For TaMo (CsCl type), we seek the biaxial strain in the (111) plane at which the volume per atom comes to 16.52 Å³ within 0.01 Å³, using vdW-DF-cx calculations in SIESTA 5.4.2. Calculations are available only at 0, +0.5, +1 and +1.5 %, so the answer must be chosen from these settings.

The first run, at 0 %, gives 16.45 Å³.

It is known that stretching a crystal usually gives it more volume. The present value is too low, so the search moves to +0.5 % and obtains 16.52 Å³. This meets the target of 16.52 Å³ within the tolerance, and no further runs are needed.